The aim is to find the strain along [11-20] under uniaxial stress that gives AlGaIn2Sb4 (R3m) a volume per atom of 31.85 Å³, within 0.01 Å³. This is worked out with a series of calculations using PET-MAD-S 1.6 in UPET. Runs are possible at -1.5, -1, -0.5 and 0 %, and at no other settings.

The first run, at 0 %, gives 32.07 Å³.

With the current value too high, we can use a simple physical fact. Stretching a crystal usually gives it more volume. Following this, the search moves to -1 % and obtains 31.92 Å³.

The last two runs, joined by a straight line, reach the target at roughly -1.47 %. So the next run is at -1.5 %, the nearest setting available, giving 31.85 Å³.

That is close enough, and the search ends.